Among 12 crystals that contain cadmium, we look for one whose transverse speed of sound comes to 2.49 km/s within 0.04 km/s, calculating the transverse speed of sound with r2SCAN in GPAW 26.7.0 for one candidate after another. As a starting point, the following table lists the volume per atom for each candidate, as known from earlier calculations.

```
candidate     structure  volume per atom (Å³)
ScCd          CsCl type                21.822
CdAg2SiS4         I-42m                22.341
CdSnP2            I-42d                25.429
ZnCd2Se3           P3m1                26.636
In2CdSnAs2P2       Fmm2                26.875
Ga2CdSnAs4        I-42m                25.457
MgCdHgTe3          P3m1                34.755
ZnCdSeS            Pmm2                23.816
CdTe          rock salt                27.949
MgCdHgSe3          P3m1                28.263
Cd2Hg2SeS3         Pmm2                26.653
NaAlCd2Te4        I-42m                34.575
```

Earlier results for crystals that contain cadmium show that those with a larger volume per atom mostly have a lower transverse speed of sound. This guides the choice among the candidates.

We begin with In2CdSnAs2P2, for which the calculation gives 2.42 km/s. Since the result falls short of the target, we turn to a smaller volume per atom and take ZnCd2Se3, with 26.636 Å³, which gives 1.83 km/s. That ZnCd2Se3 moves the result away from the target runs against the rule of thumb and indicates that more than the volume per atom is involved. The search continues from here. Since the result falls short of the target, we turn to a smaller volume per atom and take ScCd, with 21.822 Å³, which gives 2.49 km/s. This meets the target 2.49 km/s within the tolerance, and the search among the crystals concludes after three runs.